The question is which of 13 crystals that contain titanium has a formation energy of -2.0553 eV/atom, within 0.1000 eV/atom. I calculated the formation energy with PBE in VASP, one candidate at a time. Here are the candidates with their known mean atomic mass:

```json
[
  {"candidate": "HfTiGe2 (Cmmm)", "mean atomic mass (u)": 92.9},
  {"candidate": "ScTiSO6 (P312)", "mean atomic mass (u)": 24.5},
  {"candidate": "TiO2 (P3_121)", "mean atomic mass (u)": 26.6},
  {"candidate": "TiNb3Ru4 (P4/mmm)", "mean atomic mass (u)": 91.4},
  {"candidate": "TiSiO4 (Cmmm)", "mean atomic mass (u)": 23.3},
  {"candidate": "Zr3TiTe2O6 (Pm)", "mean atomic mass (u)": 56.1},
  {"candidate": "CaEuHfTiO6 (F-43m)", "mean atomic mass (u)": 51.4},
  {"candidate": "SrCaZrTiO6 (I-4)", "mean atomic mass (u)": 36.3},
  {"candidate": "LuTiB2O6 (R-3)", "mean atomic mass (u)": 34.0},
  {"candidate": "Hf2TiNbSi8 (Pmm2)", "mean atomic mass (u)": 60.2},
  {"candidate": "Ca2TiSiO6 (P4/mmm)", "mean atomic mass (u)": 25.2},
  {"candidate": "TiSnO4 (Cmmm)", "mean atomic mass (u)": 38.4},
  {"candidate": "LaTiRu2O6 (R3)", "mean atomic mass (u)": 48.5}
]
```

What helps here is that, in earlier results for crystals that contain titanium, a higher mean atomic mass has mostly come with a higher formation energy. So the mean atomic mass can guide which one to check.

Ca2TiSiO6 comes first, at -2.9707 eV/atom. That's too low, so next is a crystal with a higher mean atomic mass: LaTiRu2O6, at 48.5 u. It gives -1.9974 eV/atom. It's within the tolerance, so this is the one. Total: two runs.